## Finding the pressure at which Fe3Co3Ni2 (Pmmm) has the desired density

For Fe3Co3Ni2 (Pmmm), the pressure is sought at which the density equals 8.467 g/cm³ to within 0.010 g/cm³. The calculations use MEAM in LAMMPS. Calculations are possible at 0, 2, 4 and 6 GPa and at no other settings.

A first run is made at 2 GPa. It gives 8.546 g/cm³. It is known that pressure raises the density. With the current value too high, this points to 0 GPa as the next setting, which gives 8.466 g/cm³. Since this is within the tolerance, the search is closed, having taken two runs in total.